This section determines the share of Ti replaced by Hf that brings the density of Ti3NiSi4 (Pm) to 8.949 g/cm³, to within 0.300 g/cm³, using LDA as implemented in SIESTA 5.4.2. Calculations are available only at the settings 0, 33.3, 66.7 and 100 %.

The search begins at 66.7 %, where the result is 8.023 g/cm³.

The value is below the target, and one result alone does not indicate the direction to go. A second run at 0 % gives 4.840 g/cm³.

The last two results, joined by a straight line, point to about 86 %. Since the nearest available setting is 100 %, the next run is made there. It gives 9.530 g/cm³.

No setting satisfies the tolerance in this case. The results for 66.7 % and 100 %, which are neighbours among the available settings, bracket the target of 8.949 g/cm³ without either coming close enough. The best of them is 100 %, with 9.530 g/cm³. On a straight line between the two results, the target corresponds to about 87 %.